Our target is a maximum zone-centre phonon frequency without LO shift of 562.2 cm⁻¹ for Li2O (antifluorite), within 0.7 cm⁻¹. We vary the biaxial strain in the (110) plane and calculate each setting with PBE+D3 in SIESTA. Runs are available at 0, +1.2, +2.4 and +3.6 % and at no other setting, so the answer must be one of these.

At 0 %, our first run yields 563.8 cm⁻¹. Our first choice is the setting at one end of the range, and the result is too high. Only one side is left to search. We continue with +2.4 %, which gives 557.3 cm⁻¹. We now know the target falls between 0 % and +2.4 %. At +1.2 % we obtain 562.0 cm⁻¹. The result matches 562.2 cm⁻¹ within the tolerance, which ends the search. Between the runs, an interpolation places exactly 562.2 cm⁻¹ at about +1.07 %.